This section searches for the biaxial strain in the (100) plane that gives Sb2Se3 (Pnma) a minimum direct gap of 1.93 eV, within 0.01 eV, using PBE0@PBE in GPAW. The relaxation of the structures was carried out with PBE+D3(BJ), before the calculations reported here. The available settings are -1, 0, +1 and +2 %. Calculations at any other setting cannot be requested.

The first run, at 0 %, gives 1.87 eV. The value is too low. With only one run we cannot tell the direction, so we try +1 % next and get 1.90 eV.

A straight line through the last two runs reaches the target at about +2.0 %. The nearest setting available is +2 %, which gives 1.94 eV. Since this is close enough to 1.93 eV, within the tolerance, no further runs are needed. The search took three runs in total.